### Ta5W2C7 (R-3m): lattice parameter a against pressure

We search for the pressure that brings the lattice parameter a of Ta5W2C7 (R-3m) to 3.108 Å. The tolerance is 0.001 Å. All runs use r2SCAN in the unnamed code. We can run at 0, 2.5, 5 and 10 GPa. No other settings are possible.

At 0 GPa, the first run yields 3.137 Å. The current value is too high. The next setting follows from physics, because pressure usually shortens the lattice parameters. We choose 2.5 GPa. It yields 3.129 Å. A linear estimate from the last two runs points to about 9.1 GPa. We run at 10 GPa, the closest setting available. The result is 3.108 Å. The run at 10 GPa gives 3.108 Å, which meets the target of 3.108 Å. The search took three runs.